The task is to pick, from 13 crystals of space group Fm-3m that contain tin, a crystal whose longitudinal speed of sound is 5.6 km/s, within 0.2 km/s. The longitudinal speed of sound is computed with PBEsol in VASP, one candidate after another. For each candidate we already have the volume per atom from earlier calculations:

```
candidate  volume per atom (Å³)
MnNi6Sn                    11.7
Ba2TiSnO6                  13.3
Ca6SiSnO2                  21.1
Rb2SnBr6                   33.3
Sr2ZrSnO6                  13.7
Cs2SnBr6                   35.1
K2SnCl6                    27.3
Rb2SnCl6                   28.6
Sr6SnPbO2                  26.7
Sr2TiSnO6                  12.6
K2SnBr6                    32.4
Cs2SnF6                    21.0
Sr6SnO8                    17.2
```

For crystals of space group Fm-3m that contain tin, earlier results show that those with a larger volume per atom mostly have a lower longitudinal speed of sound. That helps decide which candidate to try next. I started with Sr2ZrSnO6, whose longitudinal speed of sound comes out as 7.0 km/s. The value is above the target. A crystal with a larger volume per atom is needed, so I took Cs2SnF6 (volume per atom of 21.0 Å³), and it gives 2.3 km/s. A linear estimate based on the last two results points to a volume per atom of around 15.9 Å³. I took Sr6SnO8, whose volume per atom of 17.2 Å³ is closest, and got 5.7 km/s. With 5.7 km/s, Sr6SnO8 is within tolerance, and the search stops after three runs.